Screening crystals that contain zinc for a target formation energy

Which of 12 crystals that contain zinc has a formation energy of -0.4447 eV/atom, to within 0.0600 eV/atom? The formation energy is calculated with PBE+D3(BJ) in SIESTA 5.4.2, one candidate at a time. From earlier calculations, the mean nearest-neighbour distance of each candidate is already known, as listed below.

```
candidate             mean nearest-neighbour distance (Å)
ZnIn2TeSe3 (Cm)                                      2.58
ZnHg5S6 (Pm)                                         2.47
MgZnCd2Se4 (P1)                                      2.55
MgZn3Te2S2 (P3m1)                                    2.49
Zn4SeS3 (P3m1)                                       2.34
Zn10TeSe8S (Cm)                                      2.43
MgZnHg2Te4 (I-4)                                     2.73
Zn7Se6S (Imm2)                                       2.43
Zn5Cd2HgS8 (Pm)                                      2.36
Mg3ZnO4 (Cmmm)                                       2.11
MgZnO2 (I-42d)                                       1.96
Mg2Zn3SnSe3S3 (P31m)                                 2.45
```

Earlier results for crystals that contain zinc show that those with a larger mean nearest-neighbour distance mostly have a higher formation energy. We use this to guide the choice.

The first candidate is Zn4SeS3, whose formation energy comes out at -0.8565 eV/atom. Too low, so a larger mean nearest-neighbour distance is wanted. We take ZnHg5S6 (2.47 Å), which yields -0.4342 eV/atom. With this result we have found the crystal sought, and the search ends.